Adjusting biaxial strain in the (001) plane to reach a set in-plane stress for ZnCdCu4Sn2S8 (C2)

Objective: an in-plane stress of 1.20 GPa ± 0.20 GPa for ZnCdCu4Sn2S8 (C2), reached by adjusting the biaxial strain in the (001) plane. Method: HSE06, run in VASP. The available settings are limited to -2, -1, +1 and +2 %, and no runs are possible in between.

At +2 %, the first calculation yields 2.39 GPa. The result so far is too high, and more stretching needs more tensile stress. On that basis the search continues with -1 %, which returns -1.27 GPa. The last two runs, joined by a straight line, point to roughly +1.0 %. Run at +1 %: 1.23 GPa. +1 % gives 1.23 GPa, which is within tolerance. The search is complete after three runs.